## The mean nearest-neighbour distance of Sc2AlN3 (Immm) as a function of biaxial strain in the (001) plane

We seek the biaxial strain in the (001) plane for which the calculated mean nearest-neighbour distance of Sc2AlN3 (Immm) equals 2.144 Å within 0.001 Å. All runs use PET-OMat-S in UPET. Only the settings -0.5, 0, +0.5 and +1 % can be computed.

The search starts at 0 %. The result there is 2.140 Å.

Result so far: too low. Physical basis for the next step: stretching a crystal usually moves its atoms apart. Next setting: +0.5 %, giving 2.144 Å. The result lies within the tolerance of the target value, and the search stops after two runs.